We search 11 crystals of space group R-3m that contain nitrogen for one with a band gap of 1.9 eV, within 0.2 eV. Each candidate is calculated separately with PBEsol in CP2K 2026.2. Here is the formation energy of each candidate, taken from earlier calculations.

| candidate | formation energy (eV/atom) |
|---|---|
| YSc4N5 | -2.0836 |
| LiN3 | -0.2135 |
| NaN3 | -0.1630 |
| HfSi5N8 | -1.1103 |
| Zr2Hf3N5 | -2.0884 |
| ScGaIn2N4 | -0.4657 |
| Hf3Ti2N5 | -2.0576 |
| KN3 | -0.2189 |
| RbN3 | -0.2222 |
| Ca2BrN | -1.5673 |
| Ti3N2 | -1.6813 |

In crystals of space group R-3m that contain nitrogen, a larger band gap mostly goes with a higher formation energy, according to earlier results. This guides the search.

1. We calculate LiN3 first and get 3.6 eV.
2. This is too high, so we pick a crystal with a lower formation energy: HfSi5N8, at -1.1103 eV/atom. It gives 1.8 eV.

The result meets the target of 1.9 eV, so this is our crystal.